It is asked which of 10 crystals that contain mercury has a transverse speed of sound of 1.603 km/s, within 0.020 km/s. The transverse speed of sound is calculated with SevenNet-l3i5 in SevenNet for one candidate at a time.

For each candidate, the mean nearest-neighbour distance has already been calculated. The values are given below.

| candidate | structure | mean nearest-neighbour distance (Å) |
|---|---|---|
| ZnCdHgSe3 | Imm2 | 2.60 |
| ZnCdHgS3 | Imm2 | 2.48 |
| Hg5Te4Se | I-4m2 | 2.84 |
| ZnHgO2 | P3m1 | 2.06 |
| Zn2CdHg3Se6 | P3m1 | 2.60 |
| Hg4TeSe3 | Cmmm | 2.92 |
| Mg2Hg3O5 | Imm2 | 2.08 |
| Cs2HgPbF6 | P4/mmm | 2.54 |
| ZnCdHg2S4 | Amm2 | 2.47 |
| ZnCdHgTe3 | Imm2 | 2.78 |

In earlier results for crystals that contain mercury, the transverse speed of sound mostly falls as the mean nearest-neighbour distance rises, a larger mean nearest-neighbour distance going with a lower transverse speed of sound. This trend guides the selection. For the first candidate, ZnCdHg2S4, the calculation gives 1.647 km/s. This result is too high, so a crystal with a larger mean nearest-neighbour distance is taken next: Cs2HgPbF6, with a mean nearest-neighbour distance of 2.54 Å. It gives 1.675 km/s. Against the expectation from the rule of thumb, the value for Cs2HgPbF6 lies further from the target. It follows that the mean nearest-neighbour distance is not all that matters, and further candidates are examined. Since the value exceeds the target, a candidate with a larger mean nearest-neighbour distance is chosen, namely ZnCdHgSe3 (2.60 Å). The calculation yields 1.597 km/s. This crystal is therefore the one that was sought, and the search ends.